The task is to find the share of Sn replaced by Sr at which SnTe (rock salt) has a density of 5.024 g/cm³, allowing a deviation of 0.080 g/cm³. To do so, we perform calculations with r2SCAN in VASP. The calculations can be carried out only at the following settings: 0, 25, 50, 75 and 100 %.

Our starting point is 100 %, which gives 4.731 g/cm³. With the first run at an end of the range and its result too low, the remaining candidates lie on one side. 75 % is run next and gives 5.053 g/cm³. The result meets the target of 5.024 g/cm³ within the tolerance, and no further runs are needed. If we interpolate between the results, we find that exactly 5.024 g/cm³ would be obtained at approximately 77.3 %.